# Tuning the maximum gap near the Fermi level of CdPb4SeS4 (Cm) through the share of S replaced by P

The target is a maximum gap near the Fermi level of 0.33 eV for CdPb4SeS4 (Cm). A deviation of up to 0.01 eV is acceptable. We change the share of S replaced by P and calculate with PBEsol in VASP. Only the following settings can be chosen for a run: 0, 8.33, 12.5 and 25 %.

Our starting point is 12.5 %. There the calculation gives 0.47 eV.

This value is too high. One run does not tell us which way to go. So we make a second run at 25 %, which gives 0.33 eV. That is what we wanted. The target of 0.33 eV is reached within the tolerance, and the search ends after two runs.